Target: a formation energy of −0.3122 eV/atom, within 0.0700 eV/atom, among 9 crystals of space group I-4 that contain arsenic. Each candidate is calculated separately with PBE in Quantum ESPRESSO 7.5. Here is the known mean atomic mass for every candidate:

| candidate | mean atomic mass (u) |
|---|---|
| AlIn4As5 | 86 |
| Al4GaAs5 | 55 |
| VInCd2As4 | 86 |
| AlAsO4 | 28 |
| CrAsO4 | 32 |
| Al4AsP3O16 | 22 |
| BAsO4 | 25 |
| LiZnAsO4 | 30 |
| ScAsO4 | 31 |

Earlier results for crystals of space group I-4 that contain arsenic show that those with a higher mean atomic mass mostly have a higher formation energy as well. That guides which candidate to try. Candidate 1 is Al4AsP3O16, with a formation energy of −2.4515 eV/atom. That's too low, so next is a crystal with a higher mean atomic mass: AlIn4As5, at 86 u. It gives −0.2874 eV/atom. So this crystal is the one, and no further candidates need checking.